# Locating the share of S replaced by Te at which CuInS2 (I-42d) attains a given formation energy

The aim here is to find the share of S replaced by Te for which CuInS2 (I-42d) has a formation energy of -0.422 eV/atom, within 0.010 eV/atom, using PBEsol calculations in VASP. Runs are limited to 0, 25, 50, 75 and 100 %, and no intermediate settings are available.

Starting at 0 %, we obtain -0.512 eV/atom. A value that is too low at the outermost setting leaves only one direction for the search. The next run therefore used 25 %, and the value obtained was -0.415 eV/atom. The deviation from the target is now within the tolerance. In all, two runs were made. From an interpolation between the runs, exactly -0.422 eV/atom would lie near 23.2 %.